Target lattice parameter a for Mn3Ni7PdPt (Pmmm): search over pressure

Calculations with SOGGA in VASP 6.6.1 are used to determine the pressure at which the lattice parameter a of Mn3Ni7PdPt (Pmmm) equals 3.627 Å, within 0.001 Å. Calculations are available only at the following settings: 0, 1.5, 3 and 6 GPa.

A first calculation at 0 GPa gives 3.634 Å.

It is known that pressure usually shortens the lattice parameters. As the value was too high, the search moved to 1.5 GPa, and the result was 3.626 Å. This meets the target within the tolerance. In total, two runs were needed.